# Finding a suitable minimum direct gap among crystals that contain boron

We have 12 crystals that contain boron and want one whose minimum direct gap is 4.969 eV, give or take 0.200 eV. The minimum direct gap is calculated with GPAW 26.7.0 at the rSCAN level, one crystal at a time. A separate method, rev-vdW-DF2, was used to relax the crystal structures before these calculations were run.

For every candidate we already know the mean atomic mass, as shown in the following table.

```
candidate,structure,mean atomic mass (u)
B6PN5,R32,13.8
YGaBN3,Cmcm,35.2
AlB3PN3,P-6m2,16.6
BN,Fmm2,12.4
BN,NiAs type,12.4
BN,P-6m2,12.4
BN,wurtzite,12.4
BN,R3m,12.4
AlB2P3,Cmcm,23.6
AlB3As2N2,Pmm2,29.7
GaB3As2N2,Pmm2,35.0
BN,P6_3/mmc,12.4
```

In earlier results for crystals that contain boron, the mean atomic mass and the minimum direct gap mostly move in opposite directions, with a higher mean atomic mass going with a smaller minimum direct gap. This tells us which candidate to pick.

We begin with B6PN5, which gives a minimum direct gap of 2.285 eV. The result is below the target, so the next candidate should have a lower mean atomic mass. We choose BN (Fmm2), with 12.4 u, and get 5.090 eV. This lies within the tolerance, so we have found our crystal after two runs.